This section finds the uniaxial strain along x that gives TlBiS2 (R-3m) a shortest interatomic distance of 2.803 Å. The tolerance is 0.001 Å. PBEsol calculations in the unnamed code are used. The choice of setting is limited to -3, -2.4, -1.8, -1.2, -0.6 and 0 %.

At 0 %, the first run gives 2.830 Å. The current result is too high. It is known that stretching a crystal usually moves its atoms apart. This points to -0.6 %, which gives 2.824 Å.

We go further in the same direction, to -1.8 %. The result is 2.814 Å. Drawing a straight line through the last two results gives about -3.12 %. At -3 %, the nearest setting, the result is 2.803 Å. This meets the target. At -3 % the value is 2.803 Å. The search took four runs.